Using PET-OMat-S in UPET, we look for the biaxial strain in the (0001) plane that brings the density of GdYP2 (R-3m) to 5.658 g/cm³, within 0.020 g/cm³. You may choose only among -2.4, -1.2, 0, +1.2 and +2.4 %, since no other settings can be run.

At 0 %, the first run gives a value of 5.507 g/cm³.

At this point the value is too low. It is known that stretching a crystal usually lowers its density, so the search moves to -2.4 %. The result there is 5.670 g/cm³. This is within the tolerance, so the search ends after two runs.